**Control of Young's modulus in PbSe (rock salt) by share of Se replaced by S**

Problem: determine the share of Se replaced by S that gives PbSe (rock salt) a Young's modulus of 63.78 GPa ± 0.40 GPa. Method: PET-OMAD-S, as run in UPET. For this question, the available settings are 0, 25, 50, 75 and 100 % only.

Starting at 25 %, the calculation gives 58.72 GPa. The result falls short of the target, but from one run alone the direction of change is unknown. A second run at 75 % gives 63.99 GPa. Since this value is within the tolerance, no further run is needed. In total, the search took two runs.